**Selecting a crystal with a target elastic constant C33 from crystals of space group P3m1**

To identify a crystal with an elastic constant C33 of 407.3 GPa (tolerance 20.0 GPa) among 11 crystals of space group P3m1, MACE-MPA-0 calculations were run in MACE for one candidate at a time. The table below gives the volume per atom for each candidate, as obtained in previous calculations.

\begin{tabular}{lr}
\hline
candidate & volume per atom (Å³) \\
\hline
TiTa3Nb4C4 & 13.877 \\
Zn7HgS8 & 21.047 \\
FeCoNi & 11.313 \\
InCuPd & 16.230 \\
NbGeC2 & 13.082 \\
BaGaGeH & 21.640 \\
HfTiCrN3 & 9.777 \\
CuAgPtIr & 15.049 \\
CoIrRu2 & 13.406 \\
Cr2WMoN4 & 9.289 \\
MnFe2NiGe2 & 12.274 \\
\hline
\end{tabular}

Earlier results for crystals of space group P3m1 had shown a tendency for those with a larger volume per atom to have a lower elastic constant C33, and the search made use of this. A first calculation for Zn7HgS8 yielded an elastic constant C33 of 127.7 GPa. The value was below the target. A crystal with a smaller volume per atom, CuAgPtIr at 15.049 Å³, was calculated next and yielded 241.7 GPa. As the last result was too low, the search moved to a smaller volume per atom and took FeCoNi (11.313 Å³), giving 309.9 GPa. Since the value fell short of the target, the next candidate had a smaller volume per atom. This was Cr2WMoN4 (9.289 Å³), which gave 751.7 GPa. According to a linear estimate, the target corresponded to a volume per atom of about 10.867 Å³. The next candidate was HfTiCrN3 (9.777 Å³), which gave 415.1 GPa. With this result, the crystal that was looked for had been found.